At what pressure does the minimum direct gap of AlB3N4 (P-6m2) equal 4.217 eV to within 0.004 eV? This is determined by r2SCAN+D3(BJ) calculations in VASP. Structures: relaxed with PBE+D3(BJ) prior to these calculations. The set of permitted settings is restricted to 0, 2, 4, 6 and 8 GPa.

Starting at 0 GPa, the result is 4.136 eV.

With 4 GPa, the next run gives 4.177 eV. This setting was chosen because the first run, made at the outermost available setting, gave a value below the target, which leaves settings on one side only.

Assuming a straight line through the last two results, the target lies near 7.9 GPa. The run is made at the closest available setting, 8 GPa, and gives 4.217 eV.

The result lies within the tolerance, so the search ends here.